Aim: find the strain along [001] under uniaxial stress at which Sc2Ni2Sn (P4/mbm) has a volume per atom of 16.49 Å³, within 0.01 Å³. Calculations with PET-OMAD-S in UPET 0.3.1. The calculations can be done at -1.5, -0.75, 0, +0.75 and +1.5 % and at no other settings.

Run 1, at 0 %, gives 16.42 Å³.
So far the value is too low. The next run uses +1.5 %, chosen because stretching a crystal usually gives it more volume. It gives 16.50 Å³.
The target was 16.49 Å³, and this result is within tolerance. Done.